At which strain along [1-100] under uniaxial stress does the minimum direct gap of MoSeS (P-6m2) reach 1.01 eV, within 0.01 eV? I answer this with PBE+D3(BJ) calculations in VASP 6.6.1. Runs were possible only at -2.4, -1.6, -0.8 and 0 %, so the answer is limited to these settings.

I start at 0 %, which gives 0.88 eV. The first run uses the setting at one end of the range and gives a value that is too low. Only settings on one side remain, so -0.8 % comes next. It gives 0.92 eV. A linear estimate gives about -2.60 %. The nearest setting to that is -2.4 %, where the result is 1.01 eV. That is close enough to the target of 1.01 eV, and the search ends here.